## Finding a target band gap among crystals that contain indium

Which of 8 crystals that contain indium has a band gap of 0.7 eV, within 0.1 eV? The band gap is calculated for one candidate at a time with HSEsol in VASP 6.6.1. Geometries were taken from a prior relaxation with PBE.

Each candidate's mean atomic mass is available in advance, as listed here.

```
candidate             mean atomic mass (u)
In2O3 (R-3c)                          55.5
GaIn3P4 (P-43m)                       67.3
AlGaIn2As4 (Cm)                       78.3
AlInAg2O4 (P1)                        52.7
InSb (wurtzite)                      118.3
ScAlIn2N4 (P3m1)                      44.7
AlInAsP (I2_12_12_1)                  61.9
In6Sb5P (P-4m2)                      110.7
```

Earlier results for crystals that contain indium show that those with a higher mean atomic mass mostly have a smaller band gap. This guides the choice.

The search starts with GaIn3P4, which gives 1.4 eV.

The value is above the target, so In6Sb5P comes next. Its mean atomic mass, 110.7 u, is higher, and its result is 0.0 eV.

Since the value is below the target, a candidate with a lower mean atomic mass follows: AlGaIn2As4, at 78.3 u. Result: 0.7 eV.

This is the crystal that was looked for, after three runs.